### Finding the strain along [111] under uniaxial stress that gives Lu3ScSb4 (Pm-3m) a set mean nearest-neighbour distance

The question is which strain along [111] under uniaxial stress brings the mean nearest-neighbour distance of Lu3ScSb4 (Pm-3m) to 3.0103 Å, within 0.0010 Å. Each run uses r2SCAN in VASP 6.6.1. Available settings for runs: -3, -1.5, 0, +1.5 and +3 %, and none in between.

A first calculation at +1.5 % yields 3.0197 Å. Because stretching a crystal usually moves its atoms apart, a value that is too high points to -1.5 %. That setting gives 3.0124 Å. A linear estimate from the last two runs puts the target near -2.4 %. The closest setting, -3 %, yields 3.0067 Å. No available setting hits 3.0103 Å. The results for the neighbours -3 % and -1.5 % bracket it without either falling within tolerance. The best is -1.5 % at 3.0124 Å. Linear interpolation estimates about -2.1 %.

The runs above, in sequence:

| strain (%) | mean nearest-neighbour distance (Å) |
|---|---|
| 1.5 | 3.0197 |
| -1.5 | 3.0124 |
| -3 | 3.0067 |